# Finding a crystal with the right density among crystals that contain tellurium

Here there are 12 crystals that contain tellurium, and the goal is the one whose density comes to 4.63 g/cm³, within 0.10 g/cm³. Each candidate is calculated separately with PET-OMat-S, using UPET. Here is the mean atomic mass for each candidate, known before we start:

\begin{tabular}{lr}
\hline
candidate & mean atomic mass (u) \\
\hline
InAgTeS (I2\_12\_12\_1) & 95.59 \\
ZnGa2Te4 (I-4) & 102.18 \\
Rh3Te8 (R-3) & 120.87 \\
MnFePb4Te2Se4 (P3m1) & 125.89 \\
Mg3HgTe3Se (R3m) & 91.91 \\
GaAuTe2 (R3m) & 130.47 \\
Zn2Cd2TeSe3 (Fmm2) & 90.01 \\
CuSnTeSe (R3m) & 97.21 \\
Al2CuAsTe2 (I-4m2) & 74.61 \\
Zn4Be2Te2Se3S (Cm) & 66.98 \\
Cd4TeSe2S (Pmm2) & 95.91 \\
MgPbTeSe (P3m1) & 109.52 \\
\hline
\end{tabular}

Earlier results for crystals that contain tellurium show that a higher mean atomic mass mostly goes with a higher density, and we use that to pick the next candidate. Our first pick is MnFePb4Te2Se4. It comes out at 7.59 g/cm³. The value lies above the target. A crystal with a lower mean atomic mass should help, so Al2CuAsTe2 (74.61 u) is next, giving 4.69 g/cm³. This is the one we wanted, and the search ends after two runs.